Target: a lattice parameter c of 6.82 Å ± 0.01 Å for Sr6ZnRu2O12 (C2/m). Setting varied: pressure. Method: PBE in Quantum ESPRESSO 7.5. Runs are available only at 0, 3, 6 and 9 GPa.

The search starts at 0 GPa, where the value is 6.96 Å. The last result is too high. Given that pressure usually shortens the lattice parameters, the search continues with 6 GPa. The result there is 6.86 Å. From the last two runs, a straight line places the target at roughly 8.4 GPa, so the nearest available setting, 9 GPa, is run next and gives 6.82 Å. The search ends at 9 GPa, where the value of 6.82 Å is within tolerance.

The runs described above are summarized below in chronological order.

```
pressure (GPa)  c (Å)
0                6.96
6                6.86
9                6.82
```